### Crystals of space group Pa-3: screening by density

The aim is a density of 7.190 g/cm³, within 0.200 g/cm³, among 8 crystals of space group Pa-3. Each candidate gets its own optB88-vdW calculation in VASP 6.6.1.

Already available for every candidate is the mean atomic mass, listed here.

| candidate | mean atomic mass (u) |
|---|---|
| CO2 | 14.67 |
| MgO2 | 18.77 |
| PdSb2 | 116.65 |
| PdSe2 | 88.12 |
| HfSe2 | 112.14 |
| Se2C | 56.65 |
| PdS2 | 56.85 |
| RuTe2 | 118.76 |

Among crystals of space group Pa-3, a higher mean atomic mass has mostly gone with a higher density in earlier results, so the choice is made with that in mind. Starting with HfSe2, the result is 7.781 g/cm³. The result lies above the target, so the search moves to a lower mean atomic mass. PdSe2, at 88.12 u, gives 7.096 g/cm³. Found it. This crystal meets the tolerance after two runs.